Here the goal is a surface energy of 1.6 J/m², to within 0.1 J/m², and the candidates are 12 films that contain tungsten. Using PBEsol in VASP 6.6.1, we calculate them one at a time. Earlier calculations already give the mean nearest-neighbour distance of each candidate, as listed below.

| candidate | crystal structure | film | mean nearest-neighbour distance (Å) |
|---|---|---|---|
| Ta2WSi6(001) | C222 | 19.6 Å | 2.55 |
| TiW6(110) | C2/m | 8.6 Å | 2.61 |
| HfNi4W(100) | C2/m | 11.7 Å | 2.51 |
| Ta2WMo2(010) | Fmmm | 9.1 Å | 2.70 |
| W2MoN3(11-20) | P-6m2 | 7.1 Å | 2.10 |
| ZrWC2(11-20) | P-6m2 | 4.6 Å | 2.08 |
| AlWMo(100) | I4mm | 4.8 Å | 2.57 |
| TaW2Mo(001) | C2/c | 4.5 Å | 2.60 |
| TaW6(10-10) | R-3 | 6.8 Å | 2.64 |
| Ti2TaW3(11-20) | P3m1 | 4.5 Å | 2.56 |
| TaWO4(100) | Cmmm | 10.5 Å | 1.97 |
| TaWMo(100) | Fmm2 | 7.9 Å | 2.61 |

Among films that contain tungsten, a larger mean nearest-neighbour distance has mostly gone together with a higher surface energy in earlier results. That helps decide which candidate to try.

Ta2WMo2(010) goes first, and its surface energy comes out at 2.9 J/m².

The value lies above the target. A crystal with a smaller mean nearest-neighbour distance should help, so ZrWC2(11-20) (2.08 Å) is next, giving 2.8 J/m².

That is too high, so the next pick has a smaller mean nearest-neighbour distance: TaWO4(100), at 1.97 Å. It gives 1.6 J/m².

This crystal fits the target of 1.6 J/m², and the search ends here.